Among 11 crystals that contain tin, the one sought has a shear modulus of 17 GPa, allowing 1 GPa. Its shear modulus is obtained candidate by candidate with PET-MAD-S 1.6 in UPET 0.3.1.

Each candidate's mean nearest-neighbour distance, taken from earlier calculations, is shown in the following table.

```
candidate              mean nearest-neighbour distance (Å)
Si5Ge2Sn2C (Imm2)                                     2.32
Ge3Sn3P8 (P-6)                                        2.37
CuPdSn2 (Pmma)                                        2.69
Ge5Sn4C (R3m)                                         2.43
MoSn3S8 (R-3m)                                        2.50
Cu6MoSnS8 (Pm)                                        2.28
MgSnAsP (I2_12_12_1)                                  2.56
LiAlPtSn (F-43m)                                      2.75
Cu2AgSn3 (R-3c)                                       2.62
ScCuSn (half-Heusler)                                 2.68
Ag3Sn (Cu3Au type)                                    2.99
```

In earlier results for crystals that contain tin, crystals whose mean nearest-neighbour distance is larger mostly had a lower shear modulus. The search follows this rule within the family.

A first calculation, for Ge3Sn3P8, yields 21 GPa. With the result too high, Ge5Sn4C is chosen for its larger mean nearest-neighbour distance of 2.43 Å. It returns 20 GPa. On a straight line through the previous two results, the target falls at a mean nearest-neighbour distance of about 2.61 Å. Next is Cu2AgSn3 (2.62 Å), giving 19 GPa. Since the result exceeds the target, ScCuSn follows, its mean nearest-neighbour distance being larger at 2.68 Å. The result is 53 GPa. The result for ScCuSn moved away from the target, against the rule of thumb, so the mean nearest-neighbour distance is not all that counts. With the result too high, Ag3Sn is chosen for its larger mean nearest-neighbour distance of 2.99 Å. It returns 17 GPa. This is the crystal the search was looking for, found after five runs.